The aim is to find, among 13 crystals of space group Pm that contain selenium, one with a minimum optical phonon frequency of 19.59 cm⁻¹, within 1.00 cm⁻¹. Candidates are calculated one by one with rVV10 in the unnamed code.

From earlier calculations, the mean nearest-neighbour distance values are as follows.

| candidate | mean nearest-neighbour distance (Å) |
|---|---|
| Pb4TeSeS2 | 2.93 |
| Sn4Te2SeS | 2.81 |
| HfTiSe6 | 2.59 |
| Ge3SnTe2Se2 | 2.74 |
| As3PSe6 | 2.50 |
| Ge4Se3S | 2.57 |
| Pb4Te2SeS | 3.01 |
| ReMoSeS3 | 2.44 |
| SnPb3Te2Se2 | 3.07 |
| Ge7SnSe7S | 2.61 |
| Ge4TeSe2S | 2.58 |
| Cd3SnTe2Se2 | 2.92 |
| Ge3SnTeSe3 | 2.66 |

The choice follows a trend seen in earlier results for crystals of space group Pm that contain selenium: where the mean nearest-neighbour distance is larger, the minimum optical phonon frequency is mostly lower. The search starts with Ge3SnTe2Se2, which gives 16.45 cm⁻¹. This is too low, so the next candidate has a smaller mean nearest-neighbour distance: Ge3SnTeSe3, with 2.66 Å. It gives 18.93 cm⁻¹. This is the crystal that was looked for, after two runs.